Search among crystals that contain indium for a crystal with the wanted estimated Vickers hardness

We search 14 crystals that contain indium for an estimated Vickers hardness of 12.5 GPa, within 0.1 GPa, running PET-MAD-S 1.6 in UPET 0.3.1 on a single candidate at each step. The following table lists the formation energy for each candidate, taken from earlier calculations.

| candidate | structure | formation energy (eV/atom) |
|---|---|---|
| In2AsP | R3m | -0.3723 |
| Al4In2As5P | Pm | -0.5330 |
| Al2GaInP4 | Pm | -0.5684 |
| Al2GaIn2P5 | Cm | -0.5356 |
| AlGaIn2SbAs3 | Amm2 | -0.3638 |
| In2AsP | C2 | -0.3739 |
| Ga3InSb4 | P-43m | -0.2217 |
| Ga2InAsP2 | P3m1 | -0.4016 |
| In5Sb3As2 | R3m | -0.2716 |
| Al5InSb5As | Pm | -0.2937 |
| InAlN2 | R3m | -0.7595 |
| In4SbAsP2 | P-42m | -0.3039 |
| AlGaIn2Sb4 | R3m | -0.2245 |
| InBSb2 | P3m1 | 0.3433 |

Among crystals that contain indium, a higher formation energy mostly goes with a lower estimated Vickers hardness, according to earlier results. The search uses this to choose among the candidates.

1. A calculation on Al2GaIn2P5 opens the search and returns 6.0 GPa.
2. Too low, so we turn to InAlN2, whose formation energy of -0.7595 eV/atom is lower. It gives 12.5 GPa.

The search therefore ends with this crystal as the one sought.